**Finding the right biaxial strain in the (0001) plane for a target minimum direct gap in WMoS4 (P-6m2)**

Using LDA (VWN) in FLEUR MaX-R8.1, I looked for the biaxial strain in the (0001) plane at which the minimum direct gap of WMoS4 (P-6m2) equals 1.704 eV to within 0.030 eV. All structures were first relaxed with PBE+D3(BJ), and the calculations start from those. The settings available to me were limited to -2.4, -1.2, 0, +1.2 and +2.4 %.

I started at 0 % and got 1.551 eV. The result is too low, and I do not yet know which way to turn. At +2.4 %, I get 1.296 eV. Fitting a straight line to the last two runs points to about −1.4 %. The nearest setting, −1.2 %, gives 1.696 eV. This falls within the tolerance, and I stopped there.

The table below lists every run I have just described, in the order in which I carried them out.

```
strain (%),minimum direct gap (eV)
0,1.551
2.4,1.296
-1.2,1.696
```